The question addressed is which biaxial strain in the (001) plane brings the mean nearest-neighbour distance of Nb3Mo2CN4 (Amm2) to 2.233 Å, within 0.001 Å. Answers are obtained from SevenNet-0 calculations carried out in SevenNet. Within this study, a crystal can be evaluated at -1.5, -0.75, 0, +0.75 and +1.5 % only.

The first run, at 0 %, gives 2.225 Å. So far the value is too low. It is known that stretching a crystal usually moves its atoms apart. The search therefore moves to +0.75 %, and the result is 2.233 Å. This is within the tolerance around the target, and no further runs are needed. The search required two runs in total.